Target: a strain normal to the plane of 1.7 % for Ag2O (Pn-3m), within 0.4 %, set by biaxial strain in the (110) plane. Runs use PBEsol in SIESTA 5.4.2. Calculations are available only at -1.6, -0.8, +0.8 and +1.6 %.

The first run, at +1.6 %, gives −3.5 %. With the value too low and given that a crystal that is stretched in a plane usually gets thinner across it, the next run uses −0.8 %. It gives 1.7 %. The target 1.7 % is met within the tolerance, which ends the search after two runs.